This part asks at which pressure the lattice parameter a of AlInCdTe4 (I-4) comes to 6.1110 Å, with a tolerance of 0.0080 Å. To answer this, calculations were run with PBEsol in GPAW. Calculations can only be carried out at the following settings: 0, 1, 2 and 3 GPa.

The value at 1 GPa, the first setting tried, is 6.0520 Å. At this stage the value is too low. Since pressure usually shortens the lattice parameters, the search moved to 0 GPa, and the calculation there gave 6.1159 Å. The result is within the tolerance, so the search is complete after two runs.